## IrPbAsP (P3m1): finding the biaxial strain in the (0001) plane for a given density

Task: determine the biaxial strain in the (0001) plane for which the density of IrPbAsP (P3m1) equals 8.48 g/cm³ to within 0.01 g/cm³, using PET-OMat-S calculations in UPET. We may carry out runs at -2, -1, 0, +1 and +2 % and at no intermediate or additional settings.

The first run, at -1 %, gives 8.55 g/cm³.

So far the result is too high, and stretching a crystal usually lowers its density. This points to +1 %, where we obtain 8.45 g/cm³.

A straight line through the two latest results meets the target near +0.4 %, so the next run is at 0 %: 8.48 g/cm³.

This is within the tolerance of the target, so the search ends here.